Which of 10 crystals that contain niobium has an elastic constant C11 of 227 GPa, within 20 GPa? The elastic constant C11 is calculated for one candidate at a time, with PBE in the unnamed code.

We start from known values of the volume per atom. Earlier calculations give them for all candidates, as listed below.

```
candidate         structure  volume per atom (Å³)
NbP               NiAs type                16.233
SrNbO3     cubic perovskite                13.406
TiNb3N4               P-6m2                10.671
TaNbN2               P4/mmm                10.784
NbV3C4                Pm-3m                 9.656
TaNb2C3               P-6m2                11.627
Nb5C2N3                R-3m                11.038
Na3NbSe4              I-43m                26.485
NbSiC2                 P3m1                12.361
NbAu7                 Im-3m                18.025
```

For crystals that contain niobium, earlier results link the volume per atom and the elastic constant C11. A larger volume per atom mostly means a lower elastic constant C11. The choice of candidates follows this rule.

TaNb2C3 is the first candidate. It gives 475 GPa.

The value exceeds the target. NbAu7, whose volume per atom is larger at 18.025 Å³, is calculated next. It gives 136 GPa.

A linear estimate from the last two results gives a volume per atom of about 16.308 Å³. The closest remaining candidate is NbP, at 16.233 Å³. It gives 240 GPa.

This matches the target of 227 GPa. The search stops with this crystal.